This section determines which biaxial strain in the (110) plane brings the volume per atom of NbAs (I4_1md) to 17.12 Å³ within 0.06 Å³, using PW91 in GPAW. Calculations are available only at -2, -1, 0, +1 and +2 %.

Beginning at 0 %, the calculation returns 17.71 Å³.

So far the value is too high. It is known that stretching a crystal usually gives it more volume. The next run accordingly used −1 % and obtained 17.43 Å³.

From a linear estimate through the last two points, the target lies at about −2.1 %. The next run therefore uses −2 % and gives 17.15 Å³.

This lies within the tolerance, and the search ends after three runs.